### Which of the crystals that contain fluorine meets a target density

Calculations with LAK in VASP 6.6.1 search 14 crystals that contain fluorine for a density of 2.1 g/cm³, within 0.2 g/cm³, one candidate at a time.

The table below lists the mean atomic mass of each candidate, which is already known.

```
candidate                 mean atomic mass (u)
SrBIF4 (F-43m)                           43.05
Li2ClF (P4/mmm)                          17.08
Cs2NaCrF6 (Fm-3m)                        45.48
CuBiF4 (R-3m)                            58.09
CaHF (half-Heusler)                      20.03
PbF2 (fluorite)                          81.73
LuScF6 (P2/m)                            41.74
BaBIF4 (F-43m)                           50.15
KF (rock salt)                           29.05
CsPbF3 (R3c)                             79.42
BaZnNF (P4/nmm)                          58.93
VClF3 (cubic perovskite)                 28.68
PbClF (P4/nmm)                           87.22
CsKSiF6 (F-43m)                          34.90
```

The choice follows a trend from earlier results for crystals that contain fluorine: those with a higher mean atomic mass mostly have a higher density.

For the first candidate, CsKSiF6, the calculation gives 3.4 g/cm³. To bring the result down, the next candidate is CaHF, whose mean atomic mass of 20.03 u is lower. It gives 2.5 g/cm³. Too high, so we pick a crystal with a lower mean atomic mass. The choice is Li2ClF, at 17.08 u, which gives 2.2 g/cm³. This crystal is the one the search looks for, so the search ends.